### Step by step: setting the mean nearest-neighbour distance of ZnCdTeSe (P3m1) with the biaxial strain in the (11-20) plane

At which biaxial strain in the (11-20) plane does the mean nearest-neighbour distance of ZnCdTeSe (P3m1) reach 2.5959 Å? We allow a tolerance of 0.0010 Å and find the answer with PBE calculations in GPAW. It helps to know from the start that runs are possible only at 0, +0.75, +1.5 and +2.25 % and at no setting in between.

The search starts at 0 %, where the result is 2.5816 Å. The value so far is too low. We know that stretching a crystal usually moves its atoms apart, so the next setting should lie on the side this points to. We try +1.5 %, which gives 2.5962 Å.

This is close enough to the target of 2.5959 Å, so the search ends after two runs. If we want exactly 2.5959 Å, interpolating between the runs gives a setting of about +1.469 %.